Which of 12 crystals that contain niobium reaches a formation energy of -2.718 eV/atom within 0.100 eV/atom? We answer this by calculating each candidate in turn with r2SCAN in the unnamed code. Each candidate already has a calculated mean nearest-neighbour distance, shown in the table.

```
candidate      structure  mean nearest-neighbour distance (Å)
NbGaO4             P-4m2                               1.9219
Nb2V2CN3            Imm2                               2.1150
NbC                 Cmcm                               2.1710
NbAl6W              Cmmm                               2.6909
HfTi2NbPb4O12       Amm2                               2.0322
TaNbAl6             Amm2                               2.7083
NbGaO4              P2/c                               1.9171
Nb6CN2             P-31m                               2.1696
Nb2O5               C2/m                               1.8546
TiTaNb2C4           P4mm                               2.1798
Ta5Nb3N8            Amm2                               2.2024
Zr4NbO10            Immm                               2.1839
```

Among crystals that contain niobium, a larger mean nearest-neighbour distance mostly goes with a higher formation energy, according to earlier results. The search uses this to pick the next candidate.

The search starts with NbGaO4 (P-4m2) and yields -2.455 eV/atom. The result exceeds the target. We therefore pick Nb2O5, whose mean nearest-neighbour distance is smaller at 1.8546 Å, and obtain -2.770 eV/atom. That matches the target of -2.718 eV/atom, and the search stops after two runs.